### Adjusting the work function of Nb3SnSe2S6 (single layer) by biaxial strain in its plane

We want to find the biaxial strain in its plane at which the work function of Nb3SnSe2S6 (single layer) comes to 5.516 eV, to within 0.005 eV, and use PBE calculations in CP2K 2026.2 for this purpose. It is worth keeping in mind that the runs are limited to a fixed set of settings, namely 0, +1.5, +3 and +6 %.

The search begins at 0 %, where the value is 5.422 eV. Since the first run, made at the end of the range, gave a value that was too low, every setting that could raise it lies on the same side. We take +3 % next and find 5.482 eV.

The linear estimate from the last two runs is about +4.7 %. The nearest available setting is +6 %, and there the value is 5.513 eV. Since this lies within the tolerance, no further runs are needed. In total the search took three runs.